Our task is to find the pressure for which the mean nearest-neighbour distance of Cd2SnTeSe2 (P3m1) comes to 2.8549 Å, allowing a deviation of 0.0040 Å. The calculations are done with PBEsol in GPAW 26.7.0. Runs were not possible at arbitrary settings. We could use 0, 1.5, 3, 4.5 and 6 GPa and no others.

Our first calculation is at 0 GPa. The result is 2.8765 Å. The result so far is too high. Since pressure usually brings the atoms closer together, the next setting should lie on the side that corrects this, so we ran 1.5 GPa, which gave 2.8560 Å. This meets the target within the tolerance, and the search stops here. All together, two runs were made.